The search covers 12 crystals that contain hydrogen, looking for an electronic permittivity of 3.940 give or take 0.080. Each candidate is calculated in turn, with PBE in VASP 6.6.1.

Values of band gap for the candidates come from earlier calculations and are given below.

| candidate | structure | band gap (eV) |
|---|---|---|
| RbH | rock salt | 2.92 |
| NaHF2 | R-3m | 6.82 |
| KHF2 | I4/mcm | 6.90 |
| NaLiPtH4 | I-4m2 | 2.18 |
| CsAsH2O4 | P2_1 | 3.80 |
| RbNaHI | P4mm | 3.28 |
| CsSbH2O4 | P2_1 | 2.73 |
| H4NF | P6_3mc | 5.96 |
| NaLi3H4 | Pm-3m | 3.47 |
| Cs2KScH6 | Fm-3m | 2.84 |
| Li4H3IO3 | P2_1/m | 4.36 |
| LiNb2HO6 | R3 | 3.05 |

In earlier results for crystals that contain hydrogen, the electronic permittivity was mostly lower where the band gap was larger. This rule, limited to crystals that contain hydrogen, informs the selection.

First candidate: CsSbH2O4. It gives 2.649. The result falls short. Choosing a smaller band gap leads to NaLiPtH4 (2.18 eV), which gives 3.885. The answer is NaLiPtH4, at 3.885. Two runs were needed.